The target is an ionisation energy of 5.57 eV ± 0.01 eV for CrI3 (single layer). The required biaxial strain in its plane is found from PBE runs in SIESTA 5.4.2. The calculations use structures previously relaxed with PBEsol. The accessible settings are restricted to 0, +0.75, +1.5 and +3 %.

Starting at 0 % gives 5.44 eV. The first run, at an extreme setting, gave a value too low, so only settings on one side remain. +1.5 % is next and gives 5.51 eV. Linear estimation puts the target at about +2.79 %. The nearest setting available is +3 %, giving 5.58 eV. This satisfies the tolerance, and the search is complete after three runs.

All runs described above are listed below in the order performed.

| strain (%) | ionisation energy (eV) |
|---|---|
| 0 | 5.44 |
| 1.5 | 5.51 |
| 3 | 5.58 |